Goal: among 11 crystals that contain lithium, find one with an entropy at 298 K of 14 J/(K·mol of atoms) within 1 J/(K·mol of atoms). The entropy at 298 K is computed with PET-OMAD-S in UPET for one candidate after another. For each candidate I already have the mean atomic mass:

```
candidate              mean atomic mass (u)
LiGa2AgTe4 (I-4)                         96
Li2MgTl (Heusler)                        61
Li3Ag (Cu3Au type)                       32
LiZn3 (P6_3/mmc)                         51
LiTlSe2 (I-42d)                          92
LiTaO3 (P6_322)                          47
LiAlSi (half-Heusler)                    21
LiCu3 (Cu3Au type)                       49
LiTlGe (half-Heusler)                    95
Li2AuGe (F-43m)                          71
Li3N (P6_3/mmc)                           9
```

I picked the candidate using earlier results for crystals that contain lithium, where the entropy at 298 K is mostly higher when the mean atomic mass is higher. I began with LiTlSe2. Its entropy at 298 K comes out as 39 J/(K·mol of atoms). The value lies above the target, which points to a lower mean atomic mass. The next candidate is Li3N, with 9 u, and it yields 14 J/(K·mol of atoms). This crystal meets the criterion, so I stopped after two runs.